Finding the biaxial strain in the (0001) plane that gives GaInN2 (R-3m) the wanted minimum direct gap

We look for the biaxial strain in the (0001) plane at which GaInN2 (R-3m) has a minimum direct gap of 0.765 eV, within 0.010 eV, and run PBEsol calculations in VASP to find it. We can run the calculations only at -3.6, -2.4, -1.2 and 0 %.

Starting at 0 %, we obtain 0.609 eV. We begin at the edge of the range and get a value that is too low. This leaves one direction open, so we continue with -1.2 % and obtain 0.674 eV. A straight line through the last two runs reaches the target at about -2.9 %. The nearest available setting is -2.4 %, which gives 0.736 eV. Since the last step helps but is too small, we go on to -3.6 % and obtain 0.793 eV. No setting reaches 0.765 eV within the tolerance. The target lies between the results for -3.6 % and -2.4 %, but neither comes close enough. The closest is -3.6 %, with 0.793 eV. A straight line between the two results reaches 0.765 eV at about -3.0 %.